Finding the pressure that gives TiRu (CsCl type) the required maximum zone-centre phonon frequency without LO shift

To find the pressure that gives TiRu (CsCl type) a maximum zone-centre phonon frequency without LO shift of 232 cm⁻¹ (within 1 cm⁻¹), we ran a series of PBE calculations in CP2K. Keep in mind that the calculations are available at 0, 3, 4.5 and 6 GPa and at no other settings.

We start at 0 GPa. This gives 217 cm⁻¹. We began at the edge of the range of settings, and the value fell short. The search can only continue on the remaining side, and the next candidate is 3 GPa, giving 225 cm⁻¹.

Drawing a straight line through the last two results, the target falls at about 5.6 GPa. The nearest setting we can use is 6 GPa. It gives 232 cm⁻¹. That meets the target within the tolerance, which ends the search after three runs.